This entry searches 14 ruthenium-doped crystals for a substitution energy of 7.0 eV within 0.3 eV. Each candidate is calculated in turn with PBEsol in the unnamed code.

Earlier calculations provide the distance to the site's neighbours for all candidates, as shown here.

```
candidate   crystal structure                                                               defect  mean distance to neighbours (Å)
ZrO2                 P4_2/nmc                                           Ru-doped, cell of 48 atoms                            1.956
Mn2CoIrGe2              P-6m2                                           Ru-doped, cell of 36 atoms                            2.604
TiBr3                       –                                    Ru-doped, sheet, cell of 32 atoms                            2.497
Fe2CoGe                 F-43m                                           Ru-doped, cell of 32 atoms                            2.483
BaIn9Ir2               P6/mmm                                           Ru-doped, cell of 24 atoms                            2.761
CaFe2As2               I4/mmm                                           Ru-doped, cell of 25 atoms                            2.369
CuRh2Si               Heusler                                           Ru-doped, cell of 32 atoms                            2.511
IrGe4                  P3_121                                           Ru-doped, cell of 30 atoms                            2.518
Fe3NiPdPt                Amm2                                           Ru-doped, cell of 36 atoms                            2.633
TaNbO5                   Amm2  Ru-doped, +2.4% biaxial strain in the (001) plane, cell of 28 atoms                            1.954
Cu2ZnSnS4               I-42m                                           Ru-doped, cell of 40 atoms                            2.234
TaIrSi                   Pnma                                           Ru-doped, cell of 24 atoms                            2.387
Al2O3                    R-3c                                           Ru-doped, cell of 70 atoms                            2.023
FeGe                    P2_13                                           Ru-doped, cell of 32 atoms                            2.676
```

Earlier results for ruthenium-doped crystals show that those with a larger distance to the site's neighbours mostly have a lower substitution energy. This trend guides the choice of candidates, and it applies only to ruthenium-doped crystals. Ru-doped Mn2CoIrGe2 comes first and gives 0.1 eV. This is too low, so a crystal with a smaller distance to the site's neighbours is next: Ru-doped Al2O3, with 2.023 Å. It gives 7.1 eV. This crystal is the one sought, and the search ends after two runs.